**Finding the pressure that gives ScAlO3 (I4/mcm) a chosen lattice parameter c**

The lattice parameter c of ScAlO3 (I4/mcm) is to be brought to 7.125 Å, within 0.004 Å, by a suitable choice of pressure. The calculations use PBEsol in VASP. Runs are possible at 0, 4, 8 and 16 GPa, and not at any setting in between.

The first run, at 4 GPa, gives 7.145 Å. It is known that pressure usually shortens the lattice parameters. As the value obtained so far is too high, the search moves to 16 GPa, and the result there is 7.086 Å. A linear estimate from the last two results places the target near 8.1 GPa, so the next run is at 8 GPa, the closest setting. It gives 7.125 Å. The result lies within the tolerance, and the search stops here.